## On the choice of strain along [001] under uniaxial stress that gives GeSnTeSe (Pmn2_1) a desired minimum direct gap

For GeSnTeSe (Pmn2_1), the aim is to find the strain along [001] under uniaxial stress at which the minimum direct gap comes to 0.61 eV within 0.01 eV. Calculations with rev-vdW-DF2, carried out in Quantum ESPRESSO, settle the matter. Only the settings -1, 0, +1 and +2 % are open to calculation, which means that the value in question has to be located within this fixed set.

The search opens with a run at 0 %, which gives 0.52 eV.

As the result is too low and one run is not enough to tell the direction, we try +2 % next, which gives 0.60 eV.

The result falls within the tolerance of the target, and the search is complete after two runs.